The search covers 9 films that contain arsenic and stops at one whose ionisation energy is 4.61 eV, within 0.02 eV. Calculations use LDA in PySCF, one candidate per run. These calculations start from structures relaxed with another method, PBE. Earlier calculations provide the band gap for the candidates as follows.

| candidate | crystal structure | film | band gap (eV) |
|---|---|---|---|
| AlIn2As2P(010) | Cm | 4.2 Å | 1.767 |
| AlInAs2(11-20) | R3m | 8.4 Å | 1.171 |
| Ga5Sb2As3(110) | – | 10 Å, Sb at the surface | 0.272 |
| InAs(110) | zinc blende | 6.6 Å | 0.497 |
| AlInSbAs(110) | P222_1 | 13.1 Å | 0.792 |
| BAs(110) | zinc blende | 10.2 Å | 0.481 |
| Al5AsP4(11-20) | R3m | 3.9 Å | 2.189 |
| Ga5As3P2(110) | – | 10 Å, P at the surface | 0.806 |
| GaAs(110) | – | 10 Å, As at the surface | 0.779 |

The choice of candidate follows a trend from earlier results for films that contain arsenic: where the band gap is larger, the ionisation energy is mostly higher as well.

For Al5AsP4(11-20), the first candidate, the result is 6.31 eV. The result is too high, so the next candidate has a smaller band gap: Ga5Sb2As3(110), with 0.272 eV. It gives 4.62 eV. With this value inside the tolerance, the crystal is the one sought, and the workflow finishes after two runs.